Of 11 crystals that contain arsenic, the one whose formation energy equals -0.56 eV/atom to within 0.05 eV/atom is to be identified. Calculations are done singly, with MACE-MPA-0+D3(BJ) using MACE 0.3.16.

For each candidate, the volume per atom is available from earlier work and is summarised here.

```
candidate,structure,volume per atom (Å³)
Zn2Sn2AsP3,C2,23.2
Ga4SbAsP2,R3m,22.8
MgSiAs2O8,Amm2,11.5
In4AsP3,R3m,26.6
Ba2Ca2BiAsS,I4mm,33.4
Al2InSbAs2,Imm2,26.1
Al2GaAs2P,Cm,21.9
Al3As2P,Imm2,21.8
Ga4InAs2P3,R3m,22.3
In2AsP,P-4m2,27.2
Al3AsP2,Cc,20.9
```

Among crystals that contain arsenic, a larger volume per atom has in earlier results mostly gone with a higher formation energy, and the selection is made accordingly.

Starting with Al3As2P, the result was -0.48 eV/atom. As the value is too high, the search moved to a smaller volume per atom, choosing Al3AsP2 (20.9 Å³). The calculation gave -0.53 eV/atom. The result matches the target of -0.56 eV/atom, so this is the crystal that was looked for. The search took two runs.